Which of 12 films with (100) faces has an ionisation energy of 8.31 eV, to within 0.10 eV? To answer this, the ionisation energy is calculated for individual candidates in turn, using HSE06 in VASP. The geometries were taken from an earlier relaxation with PBE. The table below lists the band gap of each candidate, as known from earlier calculations.

| candidate | crystal structure | film | band gap (eV) |
|---|---|---|---|
| ScSnSe2I(100) | I-4m2 | 9.0 Å | 2.08 |
| Ga2SbP(100) | Pmn2_1 | 8.3 Å | 1.89 |
| Pb3SeS2(100) | C2/m | 12.9 Å | 1.58 |
| Al5AsP4(100) | I-4 | 4.4 Å | 1.43 |
| HfSiSe(100) | P4/nmm | 3.6 Å | 0.46 |
| VAlO4(100) | I-4m2 | 7.4 Å | 2.73 |
| TaAs(100) | I4_1md | 3.5 Å | 0.50 |
| SiGe(100) | Pnma | 16.3 Å, H-capped | 1.15 |
| Si2GeN4(100) | P2_1/m | 13.5 Å | 2.12 |
| Si3GeSn2(100) | Imm2 | 4.2 Å, H-capped | 2.06 |
| Li3PSe4(100) | I-42m | 8.9 Å | 2.13 |
| ScGaO3(100) | C2/m | 12.7 Å | 5.14 |

Among films with (100) faces, a larger band gap has in earlier results mostly gone with a higher ionisation energy. The choice of candidates is guided accordingly.

For TaAs(100), the first candidate, the calculated ionisation energy is 5.14 eV. Since the result falls short of the target, the next candidate should have a larger band gap. This is VAlO4(100) (2.73 eV), which gives 9.13 eV. A straight line through the last two results puts the target at a band gap of about 2.27 eV. Of the remaining candidates, Li3PSe4(100) comes nearest (2.13 eV), and it gives 6.04 eV. The results to date indicate that the sought crystal would have its band gap in the range 2.13 eV to 2.73 eV. This follows from the rule that directed the search. Of the candidates still untried, none falls within this range. The best result obtained was 9.13 eV, for VAlO4(100).